Here we search for the share of Ni replaced by Pt that gives NiSiGe (P4/mmm) a density of 8.934 g/cm³, within 0.200 g/cm³, using PBEsol in the unnamed code. Only the settings 0, 25, 62.5, 75 and 100 % are available for runs.

The search begins at 25 %, which gives 7.210 g/cm³. That is too low, and one run does not show which way to go, so we try 62.5 %. It gives 8.499 g/cm³.

A straight line through the last two runs reaches the target at about 75 %. The nearest available setting is 75 %, which gives 8.915 g/cm³. The result is within the tolerance, so no more runs are needed. The search took three runs.